For Te (P3_221), the aim is a strain normal to the plane of 0.8 % within 0.1 %, reached by varying the biaxial strain in the (0001) plane. The runs use PET-MAD-S 1.6+D3(BJ) in UPET. Runs can be carried out at -1.6, -0.8, +0.8 and +1.6 %, and at no other setting.

Starting at +0.8 %, the calculation returns -0.7 %. Physical reasoning fixes the next step. The present value is too low, and a crystal that is stretched in a plane usually gets thinner across it, so the search continues with -0.8 %, giving 0.7 %. With the result inside the tolerance, the search is complete after two runs.